At which biaxial strain in the (110) plane does the volume per atom of Cr2FeRuN (P4/mmm) reach 11.074 Å³, within 0.020 Å³? To answer this, calculations with PET-OMat-S in UPET are run at several settings. Runs can be made at -1, 0, +1 and +2 %, but not at values in between or beyond these.

We begin at −1 %, where the calculation yields 10.615 Å³. The result up to this point is too low. It is known that stretching a crystal usually gives it more volume, so the setting has to be shifted accordingly, and with +1 % the calculation gives 10.927 Å³.

The linear estimate based on the two most recent runs is about +1.9 %. Since +2 % is the nearest setting available, we calculate there and find 11.086 Å³. The result is close enough to the target value of 11.074 Å³ to fall within the tolerance, and the search is complete after three runs.